The question addressed here is what share of Sr replaced by La gives Sr (fcc) a mean nearest-neighbour distance of 4.1906 Å, to within 0.0300 Å. Each step is a calculation with PBEsol, carried out in VASP. The available settings are limited to 0, 25, 50, 75 and 100 %.

Run 1 is at 25 % and gives 4.0356 Å. Too low so far. To establish the direction, a second point is taken at 50 %, which yields 3.7515 Å. From a linear estimate the target should lie at roughly 11 %. The run is made at 0 %, the closest available setting, and returns 4.1851 Å. The value is accepted, being within the tolerance, and the search ends.